# Finding a crystal among tin-doped crystals that contain oxygen that has the wanted change in volume per atom

We looked for a crystal with a change in volume per atom of 2.603 %, give or take 0.100 %, among 10 tin-doped crystals that contain oxygen. Candidates were calculated one by one with PET-MAD-S 1.6 in UPET.

From earlier calculations, the candidates have the following values of distance to the site's neighbours:

| candidate | crystal structure | defect | mean distance to neighbours (Å) |
|---|---|---|---|
| In2Ag3BiO6 | C2/m | Sn-doped, cell of 36 atoms | 2.096 |
| InAgO2 | P6_3/mmc | Sn-doped, cell of 32 atoms | 2.096 |
| ZnAlInO4 | R3m | Sn-doped, cell of 28 atoms | 2.018 |
| Bi2TeO2 | I4/mmm | Sn-doped, cell of 25 atoms | 2.285 |
| AlGaO3 | R3c | Sn-doped, cell of 40 atoms | 2.047 |
| RuBiO3 | R3c | Sn-doped, cell of 30 atoms | 2.201 |
| ScAlIn2O6 | R3 | Sn-doped, cell of 40 atoms | 2.066 |
| Sc2GaInO6 | R3 | Sn-doped, cell of 40 atoms | 2.080 |
| Al2Ga2SiO8 | C2/m | Sn-doped, cell of 26 atoms | 1.967 |
| In2O3 | R-3c | Sn-doped, cell of 40 atoms | 2.103 |

Since earlier results for tin-doped crystals that contain oxygen show a larger distance to the site's neighbours mostly going with a smaller change in volume per atom, the search follows that pattern when choosing candidates.

Starting with Sn-doped RuBiO3, we get -1.343 %.

Too low. We move to a smaller distance to the site's neighbours and try Sn-doped Al2Ga2SiO8 (1.967 Å), which gives 2.613 %.

So this is the crystal we were looking for.